### Adjusting biaxial strain in the (001) plane in Sr2NbRuO6 (I4/m) until the volume per atom matches the target

Question for this entry: at which biaxial strain in the (001) plane does the volume per atom of Sr2NbRuO6 (I4/m) come to 13.11 Å³ (within 0.02 Å³)? I answer it with MACE-MPA-0 runs in MACE 0.3.16. My runs have to be done at one of 0, +0.75, +1.5 and +2.25 %.

At +2.25 % the result is 13.40 Å³. So far the result is too high. I know that stretching a crystal usually gives it more volume, so the next setting to try was +1.5 %. It gave 13.29 Å³.

Drawing a straight line through the last two points puts the target near +0.27 %. At 0 %, the nearest available, the result is 13.07 Å³. The results at 0 % and +1.5 % bracket the target. I ran +0.75 % between them and got 13.18 Å³. I found no setting that works. Between the adjacent settings 0 % and +0.75 % the result passes through 13.11 Å³, but neither run is within tolerance. The nearer one is 0 % at 13.07 Å³. Drawing a straight line between the two results, I would expect the target at roughly +0.27 %.